At which pressure does the lattice parameter c of Ru2Mo2CN3 (P3m1) reach 11.2961 Å, within 0.0090 Å? This is answered with PET-OMAD-S calculations in UPET 0.3.1. Possible runs are restricted to the settings 0, 4, 8 and 12 GPa.

At 0 GPa the result is 11.3677 Å. Current value: too high. Because pressure usually shortens the lattice parameters, the search moves toward 8 GPa. Result: 11.2352 Å. Drawing a straight line through the last two points puts the target near 4.3 GPa. We run at 4 GPa, the closest setting, and get 11.2936 Å. Since this lies within the tolerance, the setting is accepted and the search ends.